The objective is to find, among 10 crystals of four elements, a crystal whose formation energy is -1.2786 eV/atom within 0.0700 eV/atom. Each candidate is calculated separately with PBE in VASP 6.6.1. Earlier calculations provide the mean nearest-neighbour distance for each candidate. These values are given in the following table.

```json
[
  {"candidate": "Ba2ZrPbO6 (P4/mmm)", "mean nearest-neighbour distance (Å)": 2.301},
  {"candidate": "CaLaRu2O6 (Fm-3m)", "mean nearest-neighbour distance (Å)": 2.139},
  {"candidate": "NbNiSi2Ge2 (F222)", "mean nearest-neighbour distance (Å)": 2.687},
  {"candidate": "Mn2Pb2AsP (P4mm)", "mean nearest-neighbour distance (Å)": 2.656},
  {"candidate": "LiYZn6P5 (I4mm)", "mean nearest-neighbour distance (Å)": 2.533},
  {"candidate": "Nb2MoSi4Ge2 (Cm)", "mean nearest-neighbour distance (Å)": 2.673},
  {"candidate": "Hf4SN4O (Cm)", "mean nearest-neighbour distance (Å)": 2.049},
  {"candidate": "In5SbAs2P2 (R3m)", "mean nearest-neighbour distance (Å)": 2.642},
  {"candidate": "Cs2CdPbCl6 (P4/mmm)", "mean nearest-neighbour distance (Å)": 2.931},
  {"candidate": "YSc6InN8 (C2/m)", "mean nearest-neighbour distance (Å)": 2.254}
]
```

Within crystals of four elements, earlier results show a higher formation energy for most of those with a larger mean nearest-neighbour distance. This serves as a guide in choosing among the candidates. The search begins with Ba2ZrPbO6. Its formation energy is calculated as -2.4798 eV/atom. To raise the result, the next crystal has a larger mean nearest-neighbour distance: NbNiSi2Ge2, at 2.687 Å. Its calculation gives -0.0291 eV/atom. Using a linear estimate from the last two results, the target corresponds to a mean nearest-neighbour distance of about 2.490 Å. LiYZn6P5 is closest with 2.533 Å, and its calculation yields -0.2849 eV/atom. After three runs, no untried candidate lies within the expected range of mean nearest-neighbour distance, which runs from 2.301 Å to 2.533 Å. The nearest value recorded was -0.2849 eV/atom, for LiYZn6P5. The search therefore ends here without a result.